We search 13 crystals of space group P4/mmm that contain carbon for a density of 4.344 g/cm³, within 0.300 g/cm³, running PBE in the unnamed code for one candidate at a time. The mean atomic mass of each candidate is already known and listed below:

| candidate | mean atomic mass (u) |
|---|---|
| Ba2SnC6 | 51.7 |
| ZrTa2C2 | 95.4 |
| YSnSbC2 | 70.7 |
| PtC3 | 57.8 |
| ZrTi5C6 | 33.6 |
| WC | 97.9 |
| Zr2SiC | 55.6 |
| SiC3 | 16.0 |
| Ti4C | 40.7 |
| Na4TeC | 38.6 |
| KNbC | 48.0 |
| Al2Si2C | 24.4 |
| SrTiC | 49.2 |

Among crystals of space group P4/mmm that contain carbon, a higher mean atomic mass has mostly gone with a higher density in earlier results, and this guides which candidate we try.

1. First up is Zr2SiC, which gives 6.121 g/cm³.
2. The value is above the target. A lower mean atomic mass is therefore sought, and Ti4C (40.7 u) is calculated next, giving 3.299 g/cm³.
3. A linear estimate based on the last two results gives a mean atomic mass of about 46.2 u. The closest remaining candidate, KNbC with 48.0 u, gives 3.066 g/cm³.
4. KNbC does not follow the rule of thumb: its result lies further from the target. Other things besides the mean atomic mass matter, and the search continues. Because the result is too low, Ba2SnC6 is calculated next. Its mean atomic mass of 51.7 u is higher, and it yields 5.112 g/cm³.
5. That result is too high, so a crystal with a lower mean atomic mass comes next: SrTiC, whose mean atomic mass is 49.2 u. It gives 4.543 g/cm³.

That matches the target within the tolerance. This crystal is the one we were looking for.